**Pressure required for a given lattice parameter b in Co2NiRuSi8 (C2/m)**

For Co2NiRuSi8 (C2/m), the pressure is varied until the lattice parameter b comes to 3.7757 Å within 0.0040 Å. Method: PBE, program: VASP 6.6.1. Runs are possible only at the following settings: 0, 3, 6, 9 and 12 GPa.

At 12 GPa, 3.7373 Å is obtained. Because pressure usually shortens the lattice parameters, and the value obtained so far is too low, the search was moved to 6 GPa. This run gave 3.7770 Å. This falls within the tolerance, so no further settings were tried. For exactly 3.7757 Å, interpolation between runs gives about 6.20 GPa.